### Which biaxial strain in the (001) plane brings the effective hole mass of Si3GeO8 (C2) to its target value

At what biaxial strain in the (001) plane does the effective hole mass of Si3GeO8 (C2) come to 2.35 mₑ, within 0.01 mₑ? To answer this, we ran calculations with PBEsol in GPAW 26.7.0 at a sequence of settings. The geometries entering these calculations come from an earlier relaxation with PBE. The set of settings we were able to run comprises -1, -0.5, 0, +0.5 and +1 % and nothing else.

The first run, at 0 %, gave 2.30 mₑ. Since the value was below the target and one run alone gave no indication of direction, we tried -0.5 % next and obtained 2.33 mₑ. A straight line through the last two runs reaches the target at about -0.83 %. The nearest available setting is -1 %, and the run there gave 2.35 mₑ. Since this is within the tolerance, the search was complete.

To close this part of the report, the table below sets out each run in the order in which it was made.

```
strain (%)  hole mass (mₑ)
0                     2.30
-0.5                  2.33
-1                    2.35
```